# Determination of the biaxial strain in the (001) plane at which Ba3ZrTi2O9 (P4/mmm) attains a target strain normal to the plane

The aim was to find the biaxial strain in the (001) plane for which the strain normal to the plane of Ba3ZrTi2O9 (P4/mmm) equals -0.3 % to within 0.1 %. To this end, PET-MAD-S 1.6 calculations were run with UPET 0.3.1. No runs can be carried out except at -1, -0.5, +0.5 and +1 %.

The search was started at +1 %. The result was -0.6 %. So far the result is too low. It is known that a crystal that is stretched in a plane usually gets thinner across it. Accordingly, -0.5 % is chosen as the next setting, and 0.3 % is obtained. A linear estimate from the two most recent runs gives about +0.50 %. Since +0.5 % is the nearest available setting, it was used. The result was -0.3 %. The target of -0.3 % is thus met within the tolerance, and the search is ended after three runs.